Calculations with PBEsol in GPAW are used to find the strain along [100] under uniaxial stress at which the density of Ru2SiGe (P2_1) comes to 9.174 g/cm³, allowing a deviation of 0.006 g/cm³. The available settings are restricted to 0, +1.5, +3 and +4.5 %, and no intermediate values can be computed.

Starting at +1.5 %, one obtains 9.262 g/cm³. The next run uses +4.5 % and gives 9.177 g/cm³. This setting was chosen because the value so far was too high, and stretching a crystal usually lowers its density. It agrees with the target of 9.174 g/cm³ within the tolerance, which concludes the search.